Among crystals of two elements, one crystal with the wanted maximum zone-centre phonon frequency without LO shift

This search covers 10 crystals of two elements. The target is a maximum zone-centre phonon frequency without LO shift of 858 cm⁻¹, within 20 cm⁻¹, calculated with r2SCAN in VASP for one candidate at a time.

Each candidate's mean atomic mass is known beforehand and given in the table.

| candidate | structure | mean atomic mass (u) |
|---|---|---|
| CaSn3 | Cu3Au type | 99.05 |
| Si5Sn | I-4m2 | 43.19 |
| ZrRh | CsCl type | 97.07 |
| MgSe | rock salt | 51.64 |
| Al2O3 | C2/m | 20.39 |
| NiMo | Pmma | 77.32 |
| CoGe | CsCl type | 65.78 |
| K3Sb | P6_3/mmc | 59.76 |
| WP2 | Cmc2_1 | 81.93 |
| ZrO2 | rutile | 41.07 |

Earlier results for crystals of two elements show that those with a higher mean atomic mass mostly have a lower maximum zone-centre phonon frequency without LO shift. This guides the choice of candidates.

1. The search begins with CaSn3. Its maximum zone-centre phonon frequency without LO shift is calculated as 182 cm⁻¹.
2. As the value is below the target, Si5Sn is tried next, having a lower mean atomic mass (43.19 u). It yields 483 cm⁻¹.
3. The result falls short of the target, so the search turns to a lower mean atomic mass. With Al2O3, whose mean atomic mass is 20.39 u, the value is 848 cm⁻¹.

The crystal therefore meets the requirement, and the search stops after three runs.